## Finding the thickness of a film with (11-20) faces that gives Si3C (P3m1) a chosen surface energy

For Si3C (P3m1), the surface energy should reach 0.75 J/m², give or take 0.01 J/m². The setting varied is the thickness of a film with (11-20) faces, and each run uses Tersoff in LAMMPS 22 Jul 2025. Runs are available only at the following settings: 6.7, 8.4, 10.1 and 11.8 Å.

The first calculation is done at 8.4 Å and comes out at 0.83 J/m².

Too high so far. To find out which way to move, a second run is done at 10.1 Å, with a result of 0.79 J/m².

Going the same way a bit further, the run at 11.8 Å gives 0.76 J/m².

This result is close enough to the target of 0.75 J/m², and the search stops after three runs.

Each run described above appears in the table below, in the order in which it was carried out.

| thickness (Å) | surface energy (J/m²) |
|---|---|
| 8.4 | 0.83 |
| 10.1 | 0.79 |
| 11.8 | 0.76 |